### Choosing the share of Nb replaced by V that gives NbB2 (P6/mmm) a target lattice parameter a

For NbB2 (P6/mmm), we look for the share of Nb replaced by V at which the lattice parameter a comes to 2.9797 Å, allowing a deviation of 0.0060 Å. Each run uses PET-OMAD-S in UPET 0.3.1. Calculations are available only at the following settings: 0, 33.3, 66.7 and 100 %.

We begin at 66.7 % and obtain 3.0177 Å. Because the result is too high and one run gives no direction, we add a run at 100 %, which yields 2.9817 Å. This is within the tolerance, so the search ends.